Which of 12 crystals of space group Pmm2 that contain tellurium reaches a density of 4.865 g/cm³, within 0.050 g/cm³? To answer this, I computed the density of one candidate at a time with PET-MAD-S 1.6 in UPET 0.3.1.

The candidates and their known mean atomic masses are shown in the table below.

```
candidate    mean atomic mass (u)
GaCuTeS                      73.2
Mg2Zn2Te3Se                  80.1
Pb4Te2SeS                   149.4
CdPb3Te3S                   143.6
CsBiTeSe                    137.1
Be2Cd4Te5Se                  98.7
MoTeO6                       39.9
ZnCdTe2                     108.2
Sn4Te2SeS                   105.1
Mg3Zn5Te8                    88.8
Ge4Te2SeS                    82.1
Zn4TeSe3                     78.3
```

I chose candidates using a trend seen in earlier results for crystals of space group Pmm2 that contain tellurium: those with a higher mean atomic mass mostly also have a higher density.

The search opened with Be2Cd4Te5Se, which yielded 5.546 g/cm³.

That is too high. Moving to a lower mean atomic mass, I calculated GaCuTeS, whose mean atomic mass is 73.2 u, and found 5.334 g/cm³.

This is too high, so I turned to a crystal with a lower mean atomic mass: MoTeO6, whose mean atomic mass is 39.9 u. It gave 4.833 g/cm³.

This matches the target of 4.865 g/cm³ within the tolerance, so the search ended here after three runs.